## Tuning the mean nearest-neighbour distance of KIn9Ni2 (P6/mmm) by biaxial strain in the (11-20) plane

Using PBEsol in VASP 6.6.1, we look for the biaxial strain in the (11-20) plane at which the mean nearest-neighbour distance of KIn9Ni2 (P6/mmm) comes to 2.7673 Å, with a tolerance of 0.0020 Å. For this question, the available settings are -2, -1, 0, +1 and +2 %, and we cannot compute any values in between.

We start at +2 % and obtain 2.8081 Å. The current value is too high, and stretching a crystal usually moves its atoms apart. The next setting is therefore +1 %. It returns 2.7993 Å.

A linear estimate from the last two points puts the target at about -2.6 %. The closest setting available is -2 %, and it yields 2.7681 Å. The result falls within the tolerance, so no further run is needed.